# Data on WGe2 (I4/mmm): lattice parameter a versus pressure

At which pressure does the lattice parameter a of WGe2 (I4/mmm) come to 3.3139 Å, within 0.0010 Å? The question was answered with r2SCAN calculations carried out in GPAW. Runs are available at 0, 1.5, 3 and 4.5 GPa and at no other settings, which means the setting in question can only be one of these.

The first run, at 4.5 GPa, gives 3.2979 Å. It is known that pressure usually shortens the lattice parameters. With the current value too low, this pointed the search toward 3 GPa, and the run there gave 3.3060 Å.

A linear estimate from the last two results places the target near 1.5 GPa. The closest setting available is 1.5 GPa, where the value is 3.3144 Å. That is close enough to 3.3139 Å to fall within the tolerance, and no further runs were needed.